Picking out a crystal of wanted effective electron mass from crystals that contain magnesium

Using SIESTA 5.4.2 with optB88-vdW, we calculate the effective electron mass of 11 crystals that contain magnesium one at a time, until one reaches 0.28 mₑ within 0.03 mₑ.

For each candidate, the band gap from earlier calculations is as follows.

```
candidate    structure  band gap (eV)
MgZn2Se2S        I-4m2          1.970
RbKMg4As2S2       C222          1.049
Mg3Se2S          I-4m2          2.832
Mg2Zn2SeS3        Amm2          2.158
MgZn5O6             R3          1.343
Mg6Se5S             R3          2.767
MgCdTe2           P3m1          1.266
MgCdHF3           Cmcm          4.346
MgSiO3            C2/c          4.576
La2MgP2Te        P-6m2          1.265
MgZn2CdO4           Pm          0.914
```

The choice is guided by earlier results for crystals that contain magnesium: where the band gap is larger, the effective electron mass is mostly larger as well.

Starting from Mg2Zn2SeS3, the calculated effective electron mass is 0.19 mₑ.

With the result too low, we turn to Mg6Se5S, which has a larger band gap (2.767 eV). Result: 0.20 mₑ.

The value lies below the target. Next is Mg3Se2S, whose band gap of 2.832 eV is larger, and it gives 0.21 mₑ.

Since the result falls short, the next pick has a larger band gap: MgCdHF3 at 4.346 eV, yielding 0.99 mₑ.

After four runs, no untried candidate has a band gap between 2.832 eV and 4.346 eV, which is the range where the results and the search rule place the wanted crystal. Closest was Mg3Se2S, with 0.21 mₑ.